For Ba2LaSbO6 (R-3), the question is which biaxial strain in the (0001) plane brings the strain normal to the plane to -1.1 % within 0.2 %. Calculations with r2SCAN in the unnamed plane-wave code were used to find out. In practice, runs were possible at the following settings and no others: -2, -1, +1 and +2 %.

The first run, at -1 %, gives 1.1 %. It is known that a crystal that is stretched in a plane usually gets thinner across it. As the result up to this point was too high, this pointed towards +2 %, which gave -1.8 %. The last two runs, joined by a straight line, point to about +1.3 %. At +1 %, the closest setting to that, the value is -1.0 %. As this falls within the tolerance, no further runs were needed.